Candidates from crystals of space group P31m that contain nitrogen for a required density

Search over 13 crystals of space group P31m that contain nitrogen for a density of 5.687 g/cm³, to within 0.100 g/cm³. Calculations: PET-MAD-S 1.6 in UPET 0.3.1, one crystal at a time.

Candidates with their known mean atomic mass:

```
candidate    mean atomic mass (u)
Sc6AsN5                      34.6
Al9GaIn2N12                  29.6
Al2In3BN6                    41.1
Sc5AlN6                      28.0
Al5InN6                      27.8
Al2Ga3InN6                   38.5
In5BN6                       55.7
Ga6AsN5                      46.9
Al9Ga2InN12                  27.7
Al5GaN6                      24.1
Al3Ga2BN6                    26.3
AlB5N6                       13.8
ScAl2Ga3N6                   32.7
```

In earlier results for crystals of space group P31m that contain nitrogen, a higher density was mostly found together with a higher mean atomic mass. This steers the choice.

First candidate: In5BN6, density 6.912 g/cm³. Too high, so next a crystal with a lower mean atomic mass: Ga6AsN5 (mean atomic mass 46.9 u), which gives 6.058 g/cm³. Linear estimate from the last two results: target near a mean atomic mass of 43.1 u. Closest remaining candidate is Al2In3BN6 (41.1 u). Result: 5.696 g/cm³. Match found: this is the crystal that was looked for. Search closed.